The target is a volume per atom of 16.05 Å³ for LaIr3Si2 (P6/mmm), within 0.03 Å³. To find the pressure that gives it, runs with PBEsol in VASP were made. Runs are restricted to 0, 2.5, 5 and 7.5 GPa, and no intermediate settings can be computed.

Starting at 2.5 GPa, the calculation yields 16.39 Å³. So far the value is too high. Since pressure lowers the volume per atom, the next setting lies on the side that corrects this, and 5 GPa gives 16.21 Å³. From a linear estimate through the last two runs, the target lies at about 7.2 GPa. The closest setting, 7.5 GPa, gives 16.04 Å³. That is close enough to 16.05 Å³, so the search stops after three runs.